I look for an ionisation energy of 7.017 eV, within 0.070 eV, among 9 films with (11-20) faces. Each candidate is calculated separately with HSE06@PBE in GPAW. Structural relaxation was done separately, with r2SCAN.

Earlier calculations give the band gap of each candidate:

```
candidate         crystal structure   film  band gap (eV)
AlInSbP(11-20)                  R3m  6.4 Å          0.990
AlGaAsP(11-20)                 P3m1  9.8 Å          2.048
GeSnSeS(11-20)                  R3m  4.0 Å          1.691
CdGeO3(11-20)                  R-3c  7.9 Å          2.445
Al2GaAsP2(11-20)               P3m1  5.9 Å          1.127
ZnPbS2(11-20)                   R3m  7.8 Å          2.471
Zn2BeS3(11-20)                 P3m1  3.7 Å          4.570
MgCdS2(11-20)                  P3m1  8.2 Å          3.452
NaBiS2(11-20)                  R-3m  4.1 Å          3.101
```

Among films with (11-20) faces, a larger band gap has mostly gone with a higher ionisation energy in earlier results. This guides my choice. I start with Zn2BeS3(11-20). Its ionisation energy comes out at 7.205 eV. That is above the target. Next is MgCdS2(11-20), with a smaller band gap of 3.452 eV. Result: 7.015 eV. That is the crystal sought. I needed two runs to find it.